I looked for the pressure that brings the band gap of NbAlO4 (P-4m2) to 2.32 eV, within 0.01 eV, using PBEsol in VASP 6.6.1. Keep in mind that runs are only possible at 0, 5, 10 and 20 GPa, so the answer has to be one of those settings.

The first setting tried is 0 GPa, which gives 2.23 eV. Since the first run used an extreme setting and its value was too low, the search can only move one way from there. The next run, with 10 GPa, gave 2.32 eV. That sits within the tolerance of the target, so no further runs are needed. Total: two runs.